At which biaxial strain in the (0001) plane does the density of SnPbBi2 (P3m1) come to 7.769 g/cm³, within 0.020 g/cm³? This is determined here by calculations with PBE, carried out in CP2K 2026.2. Only the settings -0.75, 0, +0.75 and +1.5 % were available for the runs.

Starting from +0.75 %, the first result is 7.719 g/cm³. At this point the result is too low. It is known that stretching a crystal usually lowers its density. This points the search toward 0 %, where the value is 7.805 g/cm³. Both neighbouring settings, 0 % and +0.75 %, miss the tolerance, although the target of 7.769 g/cm³ lies between their results. The search therefore reports 0 % as the closest, with 7.805 g/cm³. Interpolating linearly between the two results gives an estimate of about +0.31 %.